Which of these 13 crystals that contain gold has a Debye temperature of 189 K, within 5 K? We calculate the Debye temperature one candidate at a time, using PET-OMat-S in UPET.

For every candidate, the mean atomic mass is known in advance. It is given below.

```
candidate             mean atomic mass (u)
CoAu3 (Cu3Au type)                  162.46
AuPdGe2 (Pmn2_1)                    112.16
YMgAuPb (F-43m)                     129.35
Au3Pd (Cu3Au type)                  174.33
AlGa3Au2P6 (Cm)                      67.99
In7Au4Bi (Amm2)                     150.05
NiCuAg2Au4Sn4 (C2/m)                133.39
NiAuSnSb (P3m1)                     124.03
GaAuO2 (R-3m)                        74.67
Sr2Au3PdGe4 (Ibam)                  116.31
GaAuTe2 (R3m)                       130.47
Au3Pd2Pt2Rh (P2/m)                  162.10
Na4Au2SbAs (Amm2)                    85.32
```

For crystals that contain gold, earlier results show a trend: those with a higher mean atomic mass mostly have a lower Debye temperature. The search uses this. We start with CoAu3. Result: 149 K. Too low, so we look for a lower mean atomic mass. NiCuAg2Au4Sn4 has 133.39 u. It gives 158 K. Below target. Next candidate: Sr2Au3PdGe4, whose mean atomic mass is lower at 116.31 u. Result: 189 K. Sr2Au3PdGe4 meets the target with 189 K. The search took three runs.